We ask at which pressure the change in volume per atom of YCd3 (Fm-3m) reaches -1.719 % within 0.200 %, and answer this with optB88-vdW calculations in CP2K. We compute this quantity only at 1, 2, 3 and 4 GPa.

At 4 GPa, the calculation yields -5.651 %. The search starts at one end of the range, where the value turns out too low. The remaining settings all lie on one side, and the run with 3 GPa returns -4.407 %. From a linear estimate, the target lies at about 0.8 GPa. The nearest setting we can use is 1 GPa, and it yields -1.601 %. With this value inside the tolerance around the target of -1.719 %, the search concludes.